## Looking through crystals that contain oxygen for a given elastic constant C13

We look for an elastic constant C13 of 47.7 GPa, to within 3.0 GPa, among 14 crystals that contain oxygen, calculating the candidates one by one with SevenNet-l3i5 in SevenNet. Earlier calculations provide the volume per atom of every candidate. We collect them in the following table.

```
candidate           volume per atom (Å³)
La2HgSnO6 (R-3)                   15.745
MgIn2GeO6 (R3)                    11.510
HgSiSnO (R3m)                     23.870
Ba2NbBiO6 (P4/mmm)                16.388
HfZn2SnO6 (R3)                    11.822
SnPbSO2 (P4/mmm)                  17.405
Ce2AuO4 (I4/mmm)                  14.723
BaGa2Si2O8 (P-3)                  15.721
Ca2ZrSnO6 (P4/mmm)                13.919
Mg4CdO5 (I4/mmm)                  10.662
MgZnCd2O4 (P3m1)                  14.640
Ba2ScSbO6 (P4/mmm)                14.491
TiPbSeO2 (P4/mmm)                 16.716
CuSnO3 (R32)                      11.732
```

For crystals that contain oxygen, earlier results suggest that the elastic constant C13 is mostly lower where the volume per atom is larger. We let this guide the search.

Starting with TiPbSeO2, we get 34.5 GPa. To bring the result up, we choose Ce2AuO4, whose volume per atom is smaller at 14.723 Å³. The calculation gives 68.0 GPa. The straight line through the last two results meets the target at a volume per atom of about 15.931 Å³, so La2HgSnO6, with 15.745 Å³, comes next. It gives 41.7 GPa. Going by a linear estimate through the last two results, the target lies at a volume per atom near 15.512 Å³. Among the remaining crystals, BaGa2Si2O8 is closest with 15.721 Å³, and it gives 49.7 GPa. Its value matches the target of 47.7 GPa within the tolerance, so this is the crystal the search was meant to find.